Which of 11 crystals that contain cadmium has an effective hole mass of 2.31 mₑ, within 0.09 mₑ? The effective hole mass is calculated for one candidate at a time with PBE in VASP.

Earlier calculations provide the band gap for every candidate, as given in the following table.

| candidate | structure | band gap (eV) |
|---|---|---|
| Zn2Cd3HgS6 | Cm | 0.88 |
| Mg2Zn5CdS8 | R3m | 1.71 |
| MgCdSn2O6 | R3 | 1.60 |
| Cs2CdPbBr5Cl | P4/mmm | 1.45 |
| Cd3TeSeS | Cc | 0.54 |
| Cd3Pb3Te4Se2 | P3m1 | 0.60 |
| CdS | P6_3mc | 1.05 |
| Cd8TeSe4S3 | R3m | 0.42 |
| BeCd3SeS3 | P3m1 | 0.99 |
| Cd2PbF6 | I4/mmm | 2.59 |
| In2CdS4 | spinel | 1.03 |

Earlier results for crystals that contain cadmium show that those with a larger band gap mostly also have a larger effective hole mass. This relation guides the choice of the next candidate. The first candidate is Cd8TeSe4S3, with an effective hole mass of 0.18 mₑ. The last value being too low, MgCdSn2O6 follows, with a larger band gap of 1.60 eV. It returns 2.34 mₑ. With this result inside the tolerance, the crystal is identified and the search stops.